Aim: find which of 12 crystals that contain palladium has a mean nearest-neighbour distance of 2.3347 Å, within 0.0200 Å. The mean nearest-neighbour distance is calculated with PBE in VASP, one candidate at a time.

Known mean atomic mass of the candidates:

| candidate | structure | mean atomic mass (u) |
|---|---|---|
| Ni3PdSi3Ge | Pm | 54.9 |
| PdRuSi2 | P4/mmm | 65.9 |
| PdPt | P4/mmm | 150.8 |
| MgPdF4 | Cmmm | 34.5 |
| PdPt3Si4 | I4mm | 100.5 |
| Al2Au3Pd3 | R-3m | 120.5 |
| Fe3Pd2 | P4/mmm | 76.1 |
| Ni2Pd2SiGe | P-6m2 | 71.8 |
| CoPdGe | P3m1 | 79.3 |
| CoNiPdPt | Cmmm | 104.8 |
| Y4GaPd4Bi | P4/m | 106.0 |
| NiPdPt2Ge4 | P2_1 | 105.7 |

Guide for the search: in earlier results for crystals that contain palladium, the mean nearest-neighbour distance is mostly larger where the mean atomic mass is higher.

The first candidate, CoNiPdPt, gives 2.5668 Å. Too high. So the next candidate has a lower mean atomic mass. This is Ni2Pd2SiGe, at 71.8 u. Result: 2.4623 Å. This is too high. The next choice is Ni3PdSi3Ge, whose mean atomic mass is lower, at 54.9 u. It gives 2.3439 Å. It matches 2.3347 Å within the tolerance. The search ends with this crystal.